Using Quantum ESPRESSO 7.5 with PBEsol, we search for the pressure giving NaLaHf2O6 (P4/mmm) a lattice parameter c of 8.247 Å, within 0.005 Å. Only the settings 0, 3, 6 and 9 GPa are available for runs.

A first run at 9 GPa returns 8.140 Å.

Next comes 3 GPa, chosen because pressure usually shortens the lattice parameters and the value so far is too low. This run gives 8.207 Å.

Drawing a straight line through the last two points puts the target near −0.6 GPa. We run the closest available setting, 0 GPa, and get 8.244 Å.

This lies within the tolerance of the target, so the search ends after three runs.

Each of the runs just described is listed below, in the order in which it was made.

| pressure (GPa) | c (Å) |
|---|---|
| 9 | 8.140 |
| 3 | 8.207 |
| 0 | 8.244 |